### The Debye temperature of crystals of space group R3m that contain oxygen and the search for a prescribed value

The aim is to identify, among 8 crystals of space group R3m that contain oxygen, one with a Debye temperature of 347.32 K within 4.00 K. The candidates are calculated one after the other with SevenNet-l3i5+D3(BJ) in SevenNet 0.13.0. The mean atomic mass of each candidate is already known and is listed in the table below.

| candidate | mean atomic mass (u) |
|---|---|
| MgCd4O5 | 55 |
| ScZnInO4 | 41 |
| AlInCdO4 | 45 |
| LiCd5O3F5 | 51 |
| ZnGaTlO4 | 58 |
| ZnInTlO4 | 64 |
| ZnAlTlO4 | 52 |
| ScZnTlO4 | 54 |

The choice is guided by a trend seen in earlier results for crystals of space group R3m that contain oxygen: among them, a higher mean atomic mass mostly goes with a lower Debye temperature.

As the first candidate, ScZnInO4 is taken. Its Debye temperature comes out as 435.34 K. Since the value exceeds the target, a candidate with a higher mean atomic mass is chosen, namely LiCd5O3F5 (51 u). The calculation yields 252.90 K. A straight line through the last two results places the target at a mean atomic mass of about 46 u. Of the candidates left, AlInCdO4 comes nearest, with 45 u, and it gives 347.16 K. The target of 347.32 K is met within the tolerance, and the search among the crystals ends here.